### Finding the pressure that gives GeSn2N4 (I-42d) a set band gap

The band gap of GeSn2N4 (I-42d) depends on the pressure. We look for the setting that gives 1.4 eV, within 0.1 eV. Each run uses HSE06@PBE in GPAW. The geometries are those relaxed with PBE, not with the method used for the values. We can run the calculation only at 0, 4, 8 and 16 GPa.

At 8 GPa the calculation gives 2.0 eV. This is above the target. We do not yet know the direction, so a second run at 0 GPa follows. It yields 1.4 eV. This lies within the tolerance of the target, so the search ends.